# Locating a crystal of specified formation energy among crystals of space group P2_1/m

The task is to find, among 12 crystals of space group P2_1/m, one with a formation energy of −1.978 eV/atom to within 0.070 eV/atom. Candidates are calculated one by one with PBEsol in GPAW 26.7.0. The table below lists the mean nearest-neighbour distance for each candidate, taken from earlier calculations.

```
candidate     mean nearest-neighbour distance (Å)
Al6S7                                        2.39
Na3MnPCO7                                    1.70
AgBiSeS                                      2.77
In2BiSbSe2S2                                 2.87
Pt4Si3Ge                                     2.44
PdPtGe2                                      2.49
CaTeO3                                       2.02
CoRuB2                                       2.07
Ti2AlCu                                      2.62
NiPtGe2                                      2.39
GaBiS3                                       2.40
FeCoB2                                       1.95
```

In earlier results for crystals of space group P2_1/m, those with a larger mean nearest-neighbour distance have mostly shown a higher formation energy. The search makes use of this.

Starting with GaBiS3, one obtains −0.503 eV/atom.

The value lies above the target, so Na3MnPCO7, whose mean nearest-neighbour distance of 1.70 Å is smaller, is calculated next, giving −1.931 eV/atom.

This crystal meets the target within the tolerance and is the one sought, found after two runs.